# Locating the strain along [001] under uniaxial stress at which LaMnGe (P4/nmm) attains a given volume per atom

Calculations with PBEsol in the unnamed plane-wave code are used to locate the strain along [001] under uniaxial stress at which the volume per atom of LaMnGe (P4/nmm) reaches 20.32 Å³ to within 0.01 Å³. Runs are limited to -2, -1, 0, +1 and +2 %, and no intermediate settings are available.

We begin at 0 %, which gives 20.43 Å³. Physically, stretching a crystal usually gives it more volume. As the value so far is too high, the next run was made with -1 %, which yields 20.37 Å³. From the last two runs, a linear estimate puts the target at roughly -1.8 %. The run at -2 %, the nearest available setting, gives 20.32 Å³. The deviation from the target is now within the tolerance. In all, three runs were made.

The table below gives the complete set of runs described here, in chronological order.

| strain (%) | volume per atom (Å³) |
|---|---|
| 0 | 20.43 |
| -1 | 20.37 |
| -2 | 20.32 |